I wanted to know at which biaxial strain in the (0001) plane the mean nearest-neighbour distance of Al2AsP (R3m) reaches 2.396 Å, within 0.001 Å. I answered this with calculations using SevenNet-l3i5 in SevenNet. I can only run the calculation at the following settings: -1, -0.5, 0, +0.5 and +1 %.

The first run, at 0 %, gives 2.404 Å. So far the value is too high. Since stretching a crystal usually moves its atoms apart, I moved to -1 %, which gives 2.395 Å. With this result the search is finished, after two runs in total. Between the runs, an interpolation puts exactly 2.396 Å at about -0.889 %.